Which strain along [0001] under uniaxial stress gives MgZnSeS (P3m1) a minimum direct gap of 1.876 eV, within 0.005 eV? We answer this with PBEsol calculations in VASP 6.6.1. Here the calculation accepts only a few settings, namely -0.8, 0, +0.8 and +1.6 %.

The first run, at 0 %, gives 1.842 eV. The result is below the target. To find the direction, we run at +0.8 % as well, and obtain 1.806 eV. A linear estimate from the last two runs points to about −0.76 %. We run at −0.8 %, the closest setting we have, and get 1.873 eV. We are now within the tolerance, so no further run is needed. The search takes three runs in total.